This search looks among 10 crystals that contain calcium for one with a volume per atom of 24.6 Å³, within 0.8 Å³. Candidates are calculated one by one with BLYP in SIESTA 5.4.2. The mean atomic mass is known for all candidates. It is listed below.

```json
[
  {"candidate": "CaZrAs2 (R-3m)", "mean atomic mass (u)": 70.3},
  {"candidate": "Sr3CaHg2Sn2 (P-4m2)", "mean atomic mass (u)": 117.7},
  {"candidate": "SrCaHgSn (I-4m2)", "mean atomic mass (u)": 111.7},
  {"candidate": "CaMgCuS3 (P-62m)", "mean atomic mass (u)": 37.4},
  {"candidate": "Ca2ScNbO6 (P4/mmm)", "mean atomic mass (u)": 31.4},
  {"candidate": "CaMgCdS3 (P-62m)", "mean atomic mass (u)": 45.5},
  {"candidate": "CaTiO3 (cubic perovskite)", "mean atomic mass (u)": 27.2},
  {"candidate": "SrCaCo2O4 (P4/mmm)", "mean atomic mass (u)": 38.7},
  {"candidate": "BaCaTi2O6 (P4/mmm)", "mean atomic mass (u)": 36.9},
  {"candidate": "Ca2ZnPt (Amm2)", "mean atomic mass (u)": 85.2}
]
```

For crystals that contain calcium, earlier results link the mean atomic mass and the volume per atom. A higher mean atomic mass mostly means a larger volume per atom. The choice of candidates follows this rule.

The first candidate is Sr3CaHg2Sn2. Its volume per atom comes out at 33.7 Å³. Too high. A crystal with a lower mean atomic mass is next. Ca2ZnPt has 85.2 u and gives 25.8 Å³. A straight line through the last two points suggests a mean atomic mass of about 80.3 u. The candidate left that comes nearest is CaZrAs2, with 70.3 u. It gives 24.3 Å³. The result is close enough to the target of 24.6 Å³. This crystal is the answer, found after three runs.